The question is which of 13 crystals that contain silicon has a minimum direct gap of 2.367 eV, within 0.200 eV. We calculate the minimum direct gap one candidate at a time, with HSE06@PBE in GPAW 26.7.0. The structures used here were not relaxed with the same method. They had been relaxed earlier with PBEsol. The following table shows the mean atomic mass, which is known for every candidate.

```
candidate	structure	mean atomic mass (u)
Zn2SiO4	spinel	31.8
SiGe5	P-3m1	65.2
Si2GeSnO8	Pm	31.3
MgZnSi2N4	Pc	25.2
MgAg2SiO4	I-4	41.5
Si3PbC4	Cm	42.4
SiGe2SnO8	Cmm2	35.0
CaSi2	Pnma	32.1
SiO2	P6_522	20.0
SiPbO4	I-4	49.9
Li8SiGeO8	Amm2	15.8
SiGe4	C2/m	63.7
Si3SnC4	Cm	31.4
```

In earlier results for crystals that contain silicon, the mean atomic mass and the minimum direct gap mostly move in opposite directions: a higher mean atomic mass tends to come with a smaller minimum direct gap. This informs which candidate we take. First we calculate MgAg2SiO4 and obtain 2.682 eV. We are above the target, so we move to a higher mean atomic mass and take Si3PbC4 (42.4 u). The result is 2.505 eV. That matches the target of 2.367 eV, so this crystal is the one sought.